Which of 8 crystals of the CsCl type that contain gold reaches a density of states near the Fermi level of 0.267 states/eV per atom, within 0.010 states/eV per atom? To answer this, the density of states near the Fermi level is calculated with WC in FLEUR, one candidate after another. The calculations start from crystal structures that had already been relaxed with PBEsol. The search can draw on the mean atomic mass, known for every candidate and set out in the table below.

```json
[
  {"candidate": "YAu", "mean atomic mass (u)": 142.9},
  {"candidate": "MgAu", "mean atomic mass (u)": 110.6},
  {"candidate": "AuW", "mean atomic mass (u)": 190.4},
  {"candidate": "ZnAu", "mean atomic mass (u)": 131.2},
  {"candidate": "LuAu", "mean atomic mass (u)": 186.0},
  {"candidate": "BeAu", "mean atomic mass (u)": 103.0},
  {"candidate": "LiAu", "mean atomic mass (u)": 102.0},
  {"candidate": "InAu", "mean atomic mass (u)": 155.9}
]
```

Among crystals of the CsCl type that contain gold, a higher mean atomic mass has mostly gone together with a higher density of states near the Fermi level in earlier results, which provides a guide for the search. The search begins with BeAu, whose density of states near the Fermi level comes out as 0.233 states/eV per atom. Because the value is below the target, MgAu is tried next, since its mean atomic mass of 110.6 u is higher. It returns 0.271 states/eV per atom. This is accordingly the crystal that the search set out to find.